We search 11 crystals of three elements for one with a lattice thermal conductivity at 300 K of 127 W/(m K), allowing 2 W/(m K) either way. Each candidate is calculated on its own, with r2SCAN in the unnamed code. Here is the mean atomic mass of each candidate, which is already known:

| candidate | structure | mean atomic mass (u) |
|---|---|---|
| BeGeAs2 | I-42d | 57.87 |
| In4Sb3As | P-43m | 112.44 |
| InCuSe2 | P3m1 | 84.08 |
| Al5Sb3P2 | R3m | 56.21 |
| Ga3B2P5 | R3m | 38.57 |
| In2SbAs | Pmn2_1 | 106.58 |
| Zn5Se4S | R3m | 67.48 |
| Al2Ga3N5 | R3m | 33.32 |
| In2SbAs | I-42d | 106.58 |
| MgCdSe2 | I-42d | 73.66 |
| GaIn2Sb3 | I-4m2 | 110.77 |

Earlier results for crystals of three elements show that those with a higher mean atomic mass mostly have a lower lattice thermal conductivity at 300 K. We use this to guide our choice.

We begin with Ga3B2P5, and the result is 33 W/(m K). We are below the target, which points to a lower mean atomic mass. The next candidate is Al2Ga3N5, with a mean atomic mass of 33.32 u, and it gives 127 W/(m K). So this is the crystal we were looking for, and the search stops here after two runs.